Dependence of the volume per atom of W3Mo2 (C2/m) on the biaxial strain in the (001) plane

To determine the biaxial strain in the (001) plane at which W3Mo2 (C2/m) attains a volume per atom of 16.046 Å³, within 0.030 Å³, a series of EAM calculations was carried out in LAMMPS. Only the settings -1.6, -0.8, 0, +0.8 and +1.6 % can be examined, as the runs are restricted to these values.

Starting at 0 %, the calculation gives 15.872 Å³.

It is known that stretching a crystal usually gives it more volume. As the result so far was too low, the search continued with +0.8 %, yielding 16.027 Å³. This lies within the tolerance, and the search ended there.